Which of 9 point defects in crystals that contain germanium has a maximum gap near the Fermi level of 0.381 eV, within 0.070 eV? Candidates are run in turn with PBEsol in GPAW 26.7.0. Starting point: distance to the site's neighbours per candidate, from earlier calculations.

| candidate | crystal structure | defect | mean distance to neighbours (Å) |
|---|---|---|---|
| GeC | P3m1 | P-doped, cell of 30 atoms | 2.267 |
| Si7Ge | Amm2 | As-doped, cell of 32 atoms | 2.425 |
| Si2GeN4 | P2_1/m | Sb-doped, cell of 28 atoms | 2.023 |
| Ge3SnO8 | Cmmm | F-doped, cell of 24 atoms | 2.109 |
| CdGeP2 | I-42d | Tl-doped, cell of 32 atoms | 2.621 |
| Si3GeO8 | C2 | Al-doped, cell of 24 atoms | 1.748 |
| GeSnO4 | Cmmm | Hf-doped, cell of 24 atoms | 2.068 |
| Ga2GeS | I-42d | Si-doped, cell of 32 atoms | 2.397 |
| SiGe5C6 | P31m | B-doped, cell of 36 atoms | 2.002 |

The choice of candidates follows a trend seen earlier for point defects in crystals that contain germanium. Where the distance to the site's neighbours is larger, the maximum gap near the Fermi level is mostly smaller.

The search begins with Sb-doped Si2GeN4, for which the result is 1.905 eV. Too high. Moving to a larger distance to the site's neighbours, Si-doped Ga2GeS (2.397 Å) is calculated and yields 0.720 eV. A straight line through the two latest points meets the target near a distance to the site's neighbours of 2.504 Å, so As-doped Si7Ge (2.425 Å) is chosen. Result: 0.259 eV. Search closed without a match. From the results so far and the rule guiding the search, the wanted crystal should have a distance to the site's neighbours between 2.397 Å and 2.425 Å, yet none of the untried candidates falls in that range. The closest result was that of As-doped Si7Ge, at 0.259 eV.